# PbS (rock salt): adjusting pressure to reach a required band gap

Problem: determine the pressure that gives PbS (rock salt) a band gap of 0.58 eV ± 0.01 eV. Method: HSE06@PBE, as run in GPAW 26.7.0. The structures used here come from an earlier relaxation with r2SCAN. The admissible settings are 0, 1, 2 and 3 GPa, and no values between them are computed.

The search starts at 0 GPa. The result there is 0.79 eV.

An extreme setting was used first, and the value it produced is above the target. Because no setting lies further out, the search proceeds inward to 2 GPa, which gives 0.65 eV.

From a linear estimate based on the last two runs, the target should be reached at roughly 3.0 GPa. The nearest available setting is 3 GPa, so the next run is made there. It gives 0.58 eV.

The answer is therefore 3 GPa, which gives 0.58 eV. The search required three runs.